To find the biaxial strain in the (0001) plane at which the minimum direct gap of SiSn (P3m1) comes to 0.346 eV (within 0.010 eV), I ran PBE calculations in GPAW 26.7.0. Runs were only possible at -1.5, -1, -0.5 and 0 %, so the answer is limited to those points.

First try: 0 %, which gives 0.208 eV. With the first run at the end of the range already too low, the search could only move one way. Running -0.5 % gave 0.274 eV. A straight line through the last two runs reaches the target at about -1.05 %. The nearest available setting is -1 %, which gives 0.341 eV. Close enough: the result is within tolerance, and three runs were needed in total.